We seek the biaxial strain in the plane normal to [111] for which the energy above the undeformed crystal of Pd (fcc) equals 1.7 meV/atom within 0.5 meV/atom. The calculations are done with r2SCAN using the unnamed plane-wave code. The set of possible settings was limited to +0.42, +0.83, +1.25, +1.67, +2.08 and +2.5 %.

Run one is at +0.42 %, with a result of 0.5 meV/atom. The result so far is too low. It is known that the energy rises as the crystal is deformed further. The next run therefore uses +1.25 %. It gives 3.9 meV/atom.

The runs at +0.42 % and +1.25 % lie on opposite sides of the target. The next setting, +0.83 %, lies between them. It yields 1.8 meV/atom. This is close enough to the target value of 1.7 meV/atom. The search therefore ends.